# Comparing crystals of space group R3m against a target longitudinal speed of sound

Among 12 crystals of space group R3m, we look for one with a longitudinal speed of sound of 4.3 km/s, within 0.1 km/s, calculating each candidate separately with PET-OMat-S in UPET.

For each candidate, the volume per atom is already available from earlier calculations.

| candidate | volume per atom (Å³) |
|---|---|
| MgCuSe2 | 23.778 |
| ZnIn3Pt2 | 21.551 |
| Zn3CdHgS5 | 22.634 |
| CsRb3Au7Sn2 | 32.132 |
| HfVWC2 | 12.115 |
| AlIn2As2P5 | 23.790 |
| Zn3Cd2Te2S3 | 26.199 |
| Hf2Ti2N3 | 12.072 |
| Ni3Ag4Ir | 14.693 |
| TiAl2Co | 14.667 |
| GaIn4Sb3As2 | 32.675 |
| Al5NiCu | 14.457 |

Earlier results indicate that, for crystals of space group R3m, the longitudinal speed of sound is mostly lower where the volume per atom is larger. The choice of candidates follows this pattern. For ZnIn3Pt2, the first candidate, the calculated longitudinal speed of sound is 3.2 km/s. Since the value is too low, we turn to Al5NiCu, with a smaller volume per atom of 14.457 Å³. The result is 5.7 km/s. Since the value is too high, we turn to Ni3Ag4Ir, with a larger volume per atom of 14.693 Å³. The result is 4.3 km/s. This crystal is the one that was looked for, and the search ends here.